Determination of the pressure that yields a target mean nearest-neighbour distance in Mg2ZnGe3S6 (P2/m)

The aim is to identify the pressure for which Mg2ZnGe3S6 (P2/m) exhibits a mean nearest-neighbour distance of 2.622 Å within 0.004 Å. The calculations employ r2SCAN as implemented in VASP 6.6.1. In the present work, only the settings 0, 3, 6 and 9 GPa were accessible to calculation.

An initial calculation at 6 GPa yields 2.564 Å. The value obtained so far is too low. Since pressure usually brings the atoms closer together, the next run used 3 GPa, which gave 2.591 Å. A linear estimate from the last two runs gives about −0.4 GPa. The nearest setting that can be used is 0 GPa, yielding 2.623 Å. This value lies within the tolerance, and the search therefore ends after three runs.